To see at which biaxial strain in the (001) plane MgNi3C (Pm-3m) attains a mean nearest-neighbour distance of 2.07 Å, within 0.01 Å, we run a sequence of calculations with PW91 in VASP. The calculations are limited to a fixed set of settings, namely -3.6, -2.4, -1.2 and 0 %, and no values in between are available.

The first run, at -2.4 %, gives 2.03 Å.
The value so far is too low. Since stretching a crystal usually moves its atoms apart, the next setting should lie on the side this indicates, and so we take -1.2 %, which gives 2.05 Å.
A straight line through the last two runs reaches the target at about 0.0 %. The nearest available setting is 0 %, and it gives 2.07 Å.
That meets the tolerance, and we can stop after three runs.